Here the share of N replaced by P is varied until the density of states near the Fermi level of GaN (rock salt) comes to 0.394 states/eV per atom, allowing 0.008 states/eV per atom either way. Each run is a PBEsol calculation in the unnamed plane-wave code. Only the following settings can be run: 25, 50, 75 and 100 %.

At 75 % the result is 0.449 states/eV per atom. The value is above the target. With only one point the direction is unknown, so I tried 50 % next, which gives 0.391 states/eV per atom. That counts as a match for the target, and the search is finished after two runs.